In this example we ask at which pressure the density of MgSnH3 (Cmcm) reaches 4.09 g/cm³, within 0.04 g/cm³. We answer the question with calculations using PBEsol in VASP 6.6.1. The available settings are limited to 0, 2, 4, 6 and 8 GPa, and the answer must be sought among these.

At 4 GPa, the calculated value is 4.38 g/cm³.

Our result is too high, and we use what is known to decide the next step. As pressure raises the density, the appropriate setting is 0 GPa. With it we obtain 4.01 g/cm³.

Since the results at 0 GPa and 4 GPa enclose the target, the next run is at 2 GPa, between the two. The result is 4.21 g/cm³.

This search finds no suitable setting. The target of 4.09 g/cm³ lies between the results of the neighbouring settings 0 GPa and 2 GPa, and both are outside the tolerance. The result of 0 GPa, 4.01 g/cm³, is the closer one. If we draw a straight line between the two results, it reaches the target at about 0.8 GPa.